## Tuning the minimum direct gap of Al4Sb3As (I-42m) by biaxial strain in the (001) plane

Aim: to find the biaxial strain in the (001) plane at which the minimum direct gap of Al4Sb3As (I-42m) reaches 1.97 eV, within 0.02 eV. Method: PBE0@PBE calculations in GPAW. The crystal structures had been relaxed beforehand with PBEsol. The protocol allows calculations at -2.4, -1.2, 0, +1.2 and +2.4 % and at no intermediate or further settings.

The first run is made at 0 % and gives 2.24 eV.

Above target, direction unknown. Second run at +1.2 %: 2.10 eV.

Estimate (straight line through the last two runs): about +2.3 %. Next run at +2.4 %, nearest available. Result: 1.97 eV.

This meets the target of 1.97 eV within the tolerance, and the search stops here.

All calculations performed are summarised in the following table, in chronological order.

| strain (%) | minimum direct gap (eV) |
|---|---|
| 0 | 2.24 |
| 1.2 | 2.10 |
| 2.4 | 1.97 |